The task is to find the share of Sc replaced by Al at which YSc4N5 (Immm) has a lattice parameter a of 3.10 Å, within 0.01 Å, using PET-MAD-S 1.6 in UPET 0.3.1. Calculations are available only at the following settings: 0, 25, 50, 75 and 100 %.

The run at 75 % comes first and gives 3.03 Å. The result lies below the target, and one run cannot show which way to move. The run at 25 % gives 3.16 Å. A straight line through the two latest runs gives about 48 %. Rounded to the nearest setting, 50 %, the run yields 3.10 Å. With this value inside the tolerance, the search is complete after three runs.

The complete sequence of runs is summarised below.

```
share replaced (%)  a (Å)
75                   3.03
25                   3.16
50                   3.10
```